**Tuning the lattice parameter a of Co2Si (P6_3/mmc) by pressure**

The target is a lattice parameter a of 3.89 Å for Co2Si (P6_3/mmc), within 0.01 Å. We calculate with GFN1-xTB in tblite to locate the pressure that gives it. Runs are available at 0, 4, 8 and 16 GPa and at no other setting.

At 0 GPa, the first calculation yields 3.96 Å.

The value so far is too high. Since pressure usually shortens the lattice parameters, the search moves to 8 GPa, which gives 3.92 Å.

Drawing a straight line through the last two results places the target near 14.0 GPa. We take 16 GPa, the nearest setting we can use, and obtain 3.88 Å.

The value is close enough to the target, so the search concludes after three runs.